Which of the crystals of space group P4/mmm has the density we are after?

We have 8 crystals of space group P4/mmm and want the one with a density of 14.76 g/cm³, allowing 0.50 g/cm³. The density is calculated with PBE+D3(BJ) in the unnamed plane-wave code for one candidate at a time. The following table gives the known mean atomic mass for each candidate.

| candidate | mean atomic mass (u) |
|---|---|
| NaBi | 116.0 |
| CS2 | 25.4 |
| Sr2Si4Bi | 70.9 |
| W2N | 127.2 |
| TaRu | 141.0 |
| RbSr2Si4 | 53.3 |
| SnTe | 123.2 |
| TiAl | 37.4 |

To choose the next candidate, we use a trend seen in earlier results for crystals of space group P4/mmm: those with a higher mean atomic mass mostly have a higher density. First we calculate CS2 and obtain 3.25 g/cm³. Since we are below the target, we move to a higher mean atomic mass and try NaBi, with a mean atomic mass of 116.0 u. This gives 7.09 g/cm³. Too low. Next is TaRu, whose mean atomic mass is higher, at 141.0 u. Its result is 15.02 g/cm³. The result is within the tolerance, and this crystal is the one the search was after.